The question is which share of Tl replaced by Ga brings the lattice parameter a of LaMgTl (P-62m) to 7.7696 Å, within 0.0100 Å. Calculations with PBE in the unnamed code answer it. The set of possible settings is limited to 0, 33.3, 66.7 and 100 %.

Starting at 0 % yields 7.8727 Å. The first setting lay at the edge of the range. The resulting value was too high. The search could only continue in one direction. It continued with 66.7 %. The value there is 7.7132 Å. A straight line through the last two results points to roughly 43 %. The next run uses 33.3 %, the nearest setting. It yields 7.7706 Å. This is within the tolerance. The search ends.